The aim was to find, among 10 crystals of space group C2/m, a crystal with a band gap of 1.1 eV within 0.1 eV. Calculations used PBE in Quantum ESPRESSO 7.5, one candidate after another.

We list below the formation energy of each candidate. The values come from earlier calculations.

| candidate | formation energy (eV/atom) |
|---|---|
| CdCo2O3 | −0.6706 |
| Sc2AlGaN4 | −1.1982 |
| YAlN2 | −1.3139 |
| Zr2Hf3 | −0.0004 |
| NbV2IrO8 | −2.0456 |
| Mg2Al3GaO8 | −2.6911 |
| Pb5SeS4 | −0.5575 |
| Hf2WSnS8 | −0.9652 |
| K4AgAuSb2 | −0.4668 |
| NbW3Si6Ge2 | −0.2574 |

The choice of candidates followed a trend from earlier results for crystals of space group C2/m. In these, the band gap mostly falls as the formation energy rises.

For CdCo2O3, the first candidate, the band gap is 0.0 eV. The value is too low. The next candidate, YAlN2, has a lower formation energy of −1.3139 eV/atom and gives 2.0 eV. A straight line through the last two results puts the target at a formation energy of about −1.0244 eV/atom. Of the remaining candidates, Hf2WSnS8 comes nearest (−0.9652 eV/atom). It gives 0.0 eV. A linear estimate places the target near a formation energy of −1.1570 eV/atom. The closest remaining candidate is Sc2AlGaN4, with −1.1982 eV/atom, which gives 1.2 eV. The result is within the tolerance, so the search ends with this crystal after four runs.